## The linear thermal expansion coefficient at 300 K of crystals of space group I4/mmm and the search for a given value

Among 14 crystals of space group I4/mmm, I looked for one with a linear thermal expansion coefficient at 300 K of 11.0 ×10⁻⁶/K, within 0.5 ×10⁻⁶/K, calculating the linear thermal expansion coefficient at 300 K with PBEsol in Quantum ESPRESSO for one candidate at a time.

For each candidate, the bulk modulus has been calculated previously and is given in the following table.

| candidate | bulk modulus (GPa) |
|---|---|
| TiAl3 | 112 |
| ZrPd2 | 172 |
| NbW2 | 276 |
| NbAl3 | 134 |
| SrCu2Si2 | 96 |
| SrAg2Ge2 | 73 |
| BaRh2P2 | 97 |
| VAl3 | 128 |
| BaCu2Se2 | 66 |
| Ba2Hg | 18 |
| TaAl3 | 139 |
| ZrTi3H8 | 146 |
| ScAg2 | 105 |
| LaRu2Si2 | 137 |

For crystals of space group I4/mmm, earlier results indicate that the linear thermal expansion coefficient at 300 K is mostly smaller where the bulk modulus is higher. The choice of candidates followed this.

The first calculation, for TaAl3, gave 8.8 ×10⁻⁶/K.

This value is too low. A lower bulk modulus was called for, so I chose TiAl3, at 112 GPa, which gave 10.7 ×10⁻⁶/K.

This is the crystal I was looking for, so the search ends here.